To find the strain along [0001] under uniaxial stress that brings the mean nearest-neighbour distance of SiGe3 (P-6m2) to 2.4119 Å within 0.0010 Å, a series of PET-OMAD-S calculations was run in UPET 0.3.1. Calculations are, however, available only at -2, -1, 0, +1 and +2 %, so the answer must be drawn from these settings alone.

The calculation at -1 % returns 2.4073 Å. 0 % is the setting taken next. The reasoning is straightforward: the value is at present too low, and stretching a crystal usually moves its atoms apart. At 0 % the calculation gives 2.4117 Å. This agrees with the target of 2.4119 Å to within the tolerance, and the search ends after two runs.